We want to find the biaxial strain in the (001) plane at which LaTiO3 (cubic perovskite) has a volume per atom of 12.46 Å³, give or take 0.04 Å³. To do so, we run calculations with optB88-vdW in VASP. The calculations can only be carried out at a fixed set of settings, namely -2.4, -1.2, 0, +1.2 and +2.4 %.

We begin at -1.2 %, which gives 12.12 Å³.

It is known that stretching a crystal usually gives it more volume. Because the result obtained so far is too low, the next run uses +1.2 %, and it yields 12.47 Å³.

This is close enough to the target of 12.46 Å³, so the search stops after two runs.

An interpolation between the runs suggests that the value would be exactly 12.46 Å³ at about +1.13 %.